### Choosing among films that contain nitrogen by their ionisation energies

Problem: find a crystal among 11 films that contain nitrogen with an ionisation energy of 6.8 eV, within 0.1 eV. Method: calculate the ionisation energy with PBE0@PBE in GPAW 26.7.0, candidate by candidate. The structures used here come from an earlier relaxation with PBEsol.

We begin from earlier calculations, which give the following band gap for the candidates.

| candidate | crystal structure | film | band gap (eV) |
|---|---|---|---|
| Al2GaIn3N6(010) | Cm | 5.0 Å | 2.3 |
| GaAl3N4(11-20) | P3m1 | 6.3 Å | 4.5 |
| Al3In2N5(001) | – | 10 Å, In at the surface | 1.9 |
| MgGeN2(11-20) | P3m1 | 6.4 Å | 3.1 |
| MgSiN2(010) | Pna2_1 | 9.7 Å | 5.0 |
| AlGaB2N4(11-20) | P3m1 | 4.3 Å | 3.6 |
| BaCSNCl(010) | P2_1/m | 4.6 Å | 6.1 |
| SiGeN2O(010) | Cc | 8.5 Å | 4.5 |
| Al4N3F3(100) | C2 | 8.1 Å | 3.5 |
| YAlN2(11-20) | P3m1 | 6.9 Å | 3.6 |
| CsReN2F2(001) | C2/c | 12.2 Å | 3.2 |

For films that contain nitrogen, earlier results show that band gap and ionisation energy mostly rise together: a larger band gap usually means a higher ionisation energy. The choice follows from this.

1. The search starts with BaCSNCl(010), which gives 7.6 eV.
2. To bring the value down, we pick a crystal whose band gap is smaller: MgSiN2(010), at 5.0 eV. The result is 6.8 eV.

So MgSiN2(010) is the crystal we were looking for. Its value of 6.8 eV meets the target after two runs.